I want the pressure at which ZrHf2O6 (Immm) has a band gap of 5.561 eV, to within 0.005 eV. The runs are HSE06@PBE calculations in GPAW. The structures were relaxed beforehand with r2SCAN, not with the method used here. Runs are possible at 0, 3, 6 and 9 GPa only, so I have to work with those points.

I start at 0 GPa, which gives 5.490 eV. With the first run at an end of the range and its value too low, only settings on one side remain. I tried 6 GPa and got 5.562 eV. That is within the tolerance, so I stop here after two runs. By interpolation between runs, I put the exact crossing of 5.561 eV at about 5.92 GPa.